We look for a density of states near the Fermi level of 0.697 states/eV per atom, within 0.030 states/eV per atom, among 11 crystals that contain iron. Each candidate is calculated in turn with r2SCAN in VASP 6.6.1. The crystal structures were relaxed beforehand with PBE, a different method from the one used for these values. The mean atomic mass of each candidate is already known and is listed below.

```
candidate    structure  mean atomic mass (u)
Fe3Sn         P6_3/mmc                 71.56
FeNi3PdPt3       P-4m2                115.45
FeRu         CsCl type                 78.46
LiScFe2O4       P4/mmm                 28.45
FeCo              Cmmm                 57.39
CdFeCo2        Heusler                 71.53
FeTe         NiAs type                 91.72
Ca2NbFeO6       P4/mmm                 32.49
MnFe4Co2Ni3       P4mm                 57.23
FeCoNi2          I-4m2                 58.04
La2MnFeO6        Fm-3m                 48.46
```

To choose among the candidates, we use what earlier results show for crystals that contain iron: a higher mean atomic mass mostly comes with a higher density of states near the Fermi level. For CdFeCo2, the first candidate, the result is 0.967 states/eV per atom. Since the value lies above the target, we take La2MnFeO6, whose mean atomic mass is lower at 48.46 u. Its result is 0.266 states/eV per atom. From the last two results, a straight line meets the target at a mean atomic mass of roughly 62.64 u. Among those left, FeCoNi2 is nearest with 58.04 u, and its result is 0.853 states/eV per atom. The linear estimate from the last two results is a mean atomic mass of about 55.49 u. The closest remaining candidate is MnFe4Co2Ni3 (57.23 u). It gives 0.683 states/eV per atom. That matches the target 0.697 states/eV per atom within the tolerance, and the search ends after four runs.